## Finding a crystal with a chosen band gap among crystals that contain sulfur

Search over 11 crystals that contain sulfur for a band gap of 1.99 eV, within 0.08 eV. One PBEsol calculation per candidate, run in VASP.

Known formation energies of the candidates, from earlier calculations:

```
candidate           structure  formation energy (eV/atom)
Zn5Te2Se2S                R3m                     -0.5439
Rb2Pt3Se2S2              Fmm2                     -0.6918
NaGdSeS                   R3m                     -1.7824
Sr4TeS3                 Pm-3m                     -1.9918
BaTiS3       cubic perovskite                     -1.6877
Zr4SO7                   Pmm2                     -3.1945
NaInS2                 Pna2_1                     -0.8607
Ga3CuP2S2               P-4m2                     -0.4965
AlAgSeS                   P-4                     -0.6624
Zn3CdTe2S2               Amm2                     -0.5104
Cd2Sn4Se3S3              P2/m                     -0.4452
```

In earlier results for crystals that contain sulfur, formation energy and band gap mostly move in opposite directions: a higher formation energy goes with a smaller band gap. The next candidate is chosen on that basis.

Run 1, NaGdSeS: 1.48 eV. Below target. Next is Sr4TeS3, with a lower formation energy of -1.9918 eV/atom: 2.00 eV. This crystal meets the target within the tolerance. The search stops here.